The task is to pick from 13 crystals with the rock-salt structure the one whose volume per atom is 23.5 Å³, to within 0.9 Å³. Each candidate in turn is calculated with rev-vdW-DF2, using Quantum ESPRESSO 7.5.

We already have the mean atomic mass for all candidates. The table lists it.

| candidate | mean atomic mass (u) |
|---|---|
| PbTe | 167.4 |
| GaSb | 95.7 |
| NaCl | 29.2 |
| LiCl | 21.2 |
| GeS | 52.3 |
| NbC | 52.5 |
| HgS | 116.3 |
| GeTe | 100.1 |
| SnTe | 123.2 |
| HBr | 40.5 |
| GaTe | 98.7 |
| HgI | 163.7 |
| NbN | 53.5 |

In crystals with the rock-salt structure, a higher mean atomic mass tends to come with a larger volume per atom. Earlier results show this, and it steers the next pick.

HBr is tried first. Its volume per atom is 14.3 Å³. Since the value is too low, the next candidate has a higher mean atomic mass. That is GaSb, with 95.7 u. Its result is 24.0 Å³. This crystal fits. No further candidate is needed.